**Looking through crystals of two elements for a given transverse speed of sound**

Among 11 crystals of two elements, which one reaches a transverse speed of sound of 3.3 km/s, to within 0.1 km/s? Candidates are calculated one by one with LAK in VASP 6.6.1.

The candidates and their known mean atomic masses are:

| candidate | structure | mean atomic mass (u) |
|---|---|---|
| FeSi | P2_13 | 42.0 |
| NaCl | rock salt | 29.2 |
| GeTe | rock salt | 100.1 |
| GaP | zinc blende | 50.3 |
| BAs | zinc blende | 42.9 |
| Mg3As2 | P-3m1 | 44.6 |
| FeSi | CsCl type | 42.0 |
| SnC7 | P-43m | 25.3 |
| ZnO | rock salt | 40.7 |
| NaBr | rock salt | 51.4 |
| HfO2 | fluorite | 70.2 |

Earlier results for crystals of two elements show that those with a higher mean atomic mass mostly have a lower transverse speed of sound. This guides the choice of the next candidate. BAs is calculated first and gives 5.3 km/s. The result is above the target. I turn to a crystal with a higher mean atomic mass, HfO2 (70.2 u), which gives 3.3 km/s. So this is the crystal that fits the target of 3.3 km/s. The search ends after two runs.